Among 12 crystals that contain chlorine, the one sought has a maximum zone-centre phonon frequency without LO shift of 313.50 cm⁻¹, allowing 30.00 cm⁻¹. Its maximum zone-centre phonon frequency without LO shift is obtained candidate by candidate with PBE in GPAW 26.7.0.

Earlier calculations give the volume per atom of each candidate, as listed below.

| candidate | structure | volume per atom (Å³) |
|---|---|---|
| Cs2LiYCl6 | Fm-3m | 29.754 |
| FeCl2 | rutile | 21.096 |
| TlCdCl3 | cubic perovskite | 28.765 |
| LiAgCl2 | P4/mmm | 20.452 |
| LuH2Cl | P6/mmm | 15.603 |
| K2PbPCl | Cmmm | 34.498 |
| Rb5ICl4 | P4/mmm | 39.438 |
| KClO4 | F-43m | 18.647 |
| PbClF | P4/nmm | 21.059 |
| K5ICl4 | P4/mmm | 34.793 |
| CaClF | P4/nmm | 17.699 |
| Li3BrCl2 | P-6m2 | 18.689 |

Among crystals that contain chlorine, a larger volume per atom has mostly gone with a lower maximum zone-centre phonon frequency without LO shift in earlier results, and the search uses this to choose.

Starting with K5ICl4 gives 183.10 cm⁻¹. Since the result falls short of the target, Cs2LiYCl6 follows, its volume per atom being smaller at 29.754 Å³. The result is 267.86 cm⁻¹. Linear estimate: a volume per atom near 27.041 Å³. The closest remaining candidate is TlCdCl3, at 28.765 Å³, with a result of 232.46 cm⁻¹. With TlCdCl3, the result moves the wrong way, which shows that volume per atom alone does not decide the outcome. With the result too low, FeCl2 is chosen for its smaller volume per atom of 21.096 Å³. It returns 278.18 cm⁻¹. The value is below the target. A candidate with a smaller volume per atom, LiAgCl2 at 20.452 Å³, gives 194.85 cm⁻¹. LiAgCl2 does not follow the rule of thumb: its result lies further from the target. The volume per atom is only part of the picture. Since the result falls short of the target, CaClF follows, its volume per atom being smaller at 17.699 Å³. The result is 325.83 cm⁻¹. The search ends here, since this crystal meets the target of 313.50 cm⁻¹.